I wanted to find the thickness of a film with (11-20) faces at which MgO (P6_3/mmc) has an ionisation energy of 5.31 eV (tolerance 0.01 eV), so I ran Quantum ESPRESSO with PBE at several settings. I should mention that the geometries were relaxed beforehand with PBEsol. I can't choose the setting freely. The runs can be done at 5.2, 7, 8.7 and 10.5 Å and at no other values.

I began with 8.7 Å, which gave 5.27 eV. Since the value was too low and one run says nothing about the direction, I checked 5.2 Å too and found 5.33 eV.

The results at 5.2 Å and 8.7 Å enclose the target, and a run at 7 Å between them gave 5.31 eV. Close enough to the target, so I stopped here.